Among 14 crystals of space group P3m1, we look for an effective electron mass of 0.403 mₑ, within 0.010 mₑ. The effective electron mass of each candidate is calculated in turn, with PBE in Quantum ESPRESSO 7.5. From earlier calculations we already know the band gap of every candidate. These values are collected in the following table.

| candidate | band gap (eV) |
|---|---|
| Sc2InBN4 | 1.1 |
| ZnCd2TeSe2 | 0.5 |
| Al4As3P | 1.6 |
| YAlO3 | 2.6 |
| Al3In5N8 | 0.3 |
| NaLiS2 | 1.1 |
| ScInO3 | 2.1 |
| LiAuCl2 | 1.2 |
| Sc5AlIn2N8 | 1.5 |
| Zn2TeSe | 0.4 |
| ScAl2GaN4 | 2.8 |
| Al2GaIn3N6 | 0.4 |
| ZnCd5SeS5 | 0.7 |
| Al2In4As3P3 | 0.4 |

Among crystals of space group P3m1, a larger band gap has mostly gone with a larger effective electron mass in earlier results. This tells us where to look first. Our first calculation is for ZnCd5SeS5, with a result of 0.111 mₑ. Since we are below the target, we move to a larger band gap. The candidate is YAlO3 (2.6 eV), and it gives 0.398 mₑ. So this crystal fits the target within the tolerance, and we stop here.